The search concerns 10 crystals of space group I-4m2, and the goal is a Young's modulus of 88.5 GPa, within 8.0 GPa. With PBEsol in the unnamed code, the candidates are calculated one at a time. The table that follows lists the volume per atom of each candidate, taken from earlier calculations.

<table>
<tr><th>candidate</th><th>volume per atom (Å³)</th></tr>
<tr><td>NbAl2Ni</td><td>14.4</td></tr>
<tr><td>Ga5In3Sb8</td><td>30.8</td></tr>
<tr><td>Ga3In5Sb8</td><td>32.3</td></tr>
<tr><td>Mg5Te4S</td><td>30.8</td></tr>
<tr><td>Ga3Sb2As</td><td>26.5</td></tr>
<tr><td>TiCuAgRu</td><td>14.0</td></tr>
<tr><td>AlGa2In2P5</td><td>22.2</td></tr>
<tr><td>HfPtRuSi2</td><td>15.2</td></tr>
<tr><td>Al3SbAs2</td><td>24.8</td></tr>
<tr><td>TaWO4</td><td>11.1</td></tr>
</table>

Previous results for crystals of space group I-4m2 indicate that a larger volume per atom mostly comes with a lower Young's modulus. Candidates are chosen with this in mind.

For HfPtRuSi2, the first candidate, the calculation gives 248.5 GPa.

With the last value too high, Ga5In3Sb8 is taken next, as its volume per atom (30.8 Å³) is larger. The calculation yields 61.8 GPa.

A linear estimate from the two latest results places the target near a volume per atom of 28.6 Å³. Among the remaining candidates, Ga3Sb2As (26.5 Å³) is closest, and its result is 84.4 GPa.

This crystal is the one sought, and the search ends after three runs.